# Search over biaxial strain in the (001) plane for a set in-plane stress in Li2ZrO3 (C2/c)

For Li2ZrO3 (C2/c), at which biaxial strain in the (001) plane does the in-plane stress come to −3.585 GPa within 0.600 GPa? This is settled by rigid-ion Morse calculations in LAMMPS. Runs can only be done at -3, -1.5, +1.5 and +3 %. Nothing in between is available.

We begin at −3 %, which gives −7.436 GPa. Because more stretching needs more tensile stress, and the current value is too low, −1.5 % is the setting to try next. It gives −3.428 GPa. This meets the target of −3.585 GPa to within the tolerance, and the search ends. Exactly −3.585 GPa would fall at about −1.56 %, interpolating between the runs.